### A crystal with a given mean nearest-neighbour distance among crystals that contain copper

Task: find which of 9 crystals that contain copper has a mean nearest-neighbour distance of 2.58 Å within 0.03 Å, calculating the mean nearest-neighbour distance with LDA in SIESTA 5.4.2 for one candidate at a time.

Each candidate's mean atomic mass is known beforehand and given below.

```
candidate               mean atomic mass (u)
AlCuO2 (R-3m)                          30.63
NiCu (CsCl type)                       61.12
Cu3SbTe4 (I-42m)                      102.85
NiCu (R-3m)                            61.12
AlCu2AgTe4 (I-42m)                     96.54
CuPd (CsCl type)                       84.98
CuAgPdSn (F-43m)                       99.14
LiCu2F4 (spinel)                       30.00
Ba2Ca2Cu3HgO8 (P4/mmm)                 54.63
```

Earlier results for crystals that contain copper show that those with a higher mean atomic mass mostly have a larger mean nearest-neighbour distance. This guides the choice.

The first candidate is CuPd, with a mean nearest-neighbour distance of 2.54 Å.

The result is too low. AlCu2AgTe4, with the higher mean atomic mass of 96.54 u, follows and gives 2.56 Å.

So this crystal is the one sought.